### Screening crystals of space group P4/mmm by Young's modulus

I searched 12 crystals of space group P4/mmm for a Young's modulus of 174.70 GPa, allowing 7.00 GPa. The calculations were made with SevenNet-l3i5 in SevenNet 0.13.0, one candidate after another.

Earlier calculations provide the volume per atom for all of the candidates, which I list here.

| candidate | volume per atom (Å³) |
|---|---|
| Ca2TiNbO6 | 12.6 |
| BaTaAsO2 | 17.9 |
| TiInP2 | 18.6 |
| TiGaCu6 | 12.8 |
| Al2GaF9 | 12.7 |
| Ba2HfReO6 | 14.2 |
| RbLaZr2S6 | 25.2 |
| FeCoNi6 | 10.9 |
| RbNb4O5F | 13.9 |
| TaVC2 | 10.4 |
| KNaTa2O6 | 12.9 |
| Co7Ru | 11.2 |

To choose the next candidate, I relied on earlier results for crystals of space group P4/mmm: those with a larger volume per atom mostly show a lower Young's modulus.

The first calculation, for TiInP2, gave 105.12 GPa. That is too low, so I took a crystal with a smaller volume per atom next: Ba2HfReO6, with a volume per atom of 14.2 Å³. It gave 200.99 GPa. That is too high, so I took a crystal with a larger volume per atom next: BaTaAsO2, with a volume per atom of 17.9 Å³. It gave 169.98 GPa. The search can stop here, as this crystal matches the target value, 174.70 GPa.